### Search of crystals that contain arsenic for a wanted minimum direct gap

Which of these 9 crystals that contain arsenic has a minimum direct gap of 2.872 eV, give or take 0.080 eV? One candidate at a time, WC calculations in GPAW 26.7.0 answer that. Before these runs, all structures were relaxed with PBE. Already known for every crystal is the mean atomic mass, given in the table below.

| candidate | structure | mean atomic mass (u) |
|---|---|---|
| Li2NbAsO6 | R3 | 27.77 |
| Al6GaBAs8 | P-42m | 52.61 |
| Al3AsP2 | Imm2 | 36.30 |
| Al2InAs2P | Imm2 | 58.27 |
| As2TeS2 | I4_1md | 68.31 |
| Li2NbAsO6 | R-3 | 27.77 |
| Zn2As2O7 | C2/m | 35.69 |
| Ga2AsP | R3m | 61.34 |
| Ga5AsP4 | Cm | 54.74 |

Going by earlier results for crystals that contain arsenic, those with a higher mean atomic mass mostly have a smaller minimum direct gap. This guides which one to try. The first candidate is Al2InAs2P, and its minimum direct gap comes out as 1.019 eV. The value falls short, so the choice falls on Li2NbAsO6 (R3), which has a lower mean atomic mass of 27.77 u. It gives 2.824 eV. It falls within the tolerance, so the crystal has been found.